### Biaxial strain in the (100) plane and the volume per atom of GeS2 (I-42d)

For GeS2 (I-42d), which biaxial strain in the (100) plane gives a volume per atom of 24.017 Å³, within 0.050 Å³? Each run is a PBEsol calculation in GPAW. The calculations can be done at -1, 0, +1 and +2 % and at no other setting.

Start at +1 %. Result: 23.701 Å³. Because stretching a crystal usually gives it more volume and the current value is too low, the next setting to try is +2 %. This yields 24.041 Å³. The result is close enough to the target 24.017 Å³. No further run is needed.